This search concerns SnC (zinc blende). We want the strain along [110] under uniaxial stress at which its uniaxial stress is 3.82 GPa, within 0.40 GPa. All runs use PBEsol+D3(BJ) in GPAW. The available settings are -1.6, -0.8, +0.8 and +1.6 %. No other values can be used.

The first run is at -1.6 %. It gives -3.88 GPa.

So far the result is too low. We use a known fact here: more stretching needs more tensile stress. This points to -0.8 %, which gives -1.90 GPa.

A straight line through the last two runs reaches the target at about +1.51 %. The nearest available setting is +1.6 %. It gives 3.58 GPa.

This is within the tolerance, so the search ends.